### The biaxial strain in its plane at which BiSbSe3 (single layer) reaches a target minimum direct gap

This section looks at the minimum direct gap of BiSbSe3 (single layer). We look for the biaxial strain in its plane where it equals 0.96 eV, within 0.01 eV. All runs use LDA in CP2K. Only the following settings are possible for the runs: -2, -1, 0, +1 and +2 %.

The first run is at 0 %. It gives 1.04 eV.

That is too high. To find out which way to go, we make a second run at +2 %. The result is 0.96 eV. This result is within the tolerance. The search took two runs in total.